### Finding a crystal with a set effective hole mass among crystals that contain antimony

We have 10 crystals that contain antimony and want one with an effective hole mass of 0.344 mₑ, allowing 0.080 mₑ. Calculations with r2SCAN in the unnamed plane-wave code are made for one candidate at a time. Earlier calculations give the following values of band gap for the candidates.

| candidate | structure | band gap (eV) |
|---|---|---|
| Sr2Mg3CdBi2Sb2 | Cm | 1.035 |
| In6SbAsP4 | C222 | 0.469 |
| ZnSnSbP | Cc | 0.533 |
| Na2BiSbO4 | C2 | 1.525 |
| Cs2BiSbO4 | C2 | 2.664 |
| Ga6SbAsP4 | C222 | 1.160 |
| Cd2BiSbO6 | R3 | 2.146 |
| In4SbP3 | P-43m | 0.343 |
| Al6Sb3As2P | Cm | 1.060 |
| Al6SbAsP4 | C222 | 1.497 |

To choose the next candidate, we use a trend seen in earlier results for crystals that contain antimony: where the band gap is larger, the effective hole mass is mostly larger as well.

We begin with ZnSnSbP, for which the calculation gives 0.097 mₑ.

The value lies below the target. Moving to a larger band gap, we calculate Sr2Mg3CdBi2Sb2, whose band gap is 1.035 eV, and get 0.195 mₑ.

By a straight-line estimate, we want a band gap of about 1.798 eV. The remaining candidate closest to this is Na2BiSbO4, at 1.525 eV, and it gives 1.108 mₑ.

Joining the last two results by a straight line, we expect the target at a band gap near 1.115 eV. The closest remaining candidate is Ga6SbAsP4 (1.160 eV), which gives 0.181 mₑ.

We fall short of the target, so the next candidate is Al6SbAsP4, with a larger band gap of 1.497 eV. Its result is 0.319 mₑ.

The search is finished, since this crystal comes close enough to 0.344 mₑ. It took five runs.